## Target band gap for Mg2Ge (antifluorite): search over thickness of a film with (111) faces

For Mg2Ge (antifluorite), the thickness of a film with (111) faces giving a band gap of 0.534 eV within 0.020 eV is located by calculations with PW91 in Quantum ESPRESSO. Prior to these calculations, the structures were relaxed with PBEsol. Runs can be performed at 7.3, 11, 14.7 and 18.4 Å, and at no other setting.

The search starts at 14.7 Å, with a result of 0.452 eV. The value is too low. One run does not indicate the direction, so a second run follows at 18.4 Å, giving 0.387 eV. Since the result moved away from the target, the next setting, 11 Å, lies on the other side. It gives 0.547 eV. The result agrees with the target of 0.534 eV within the tolerance, so no further runs were made.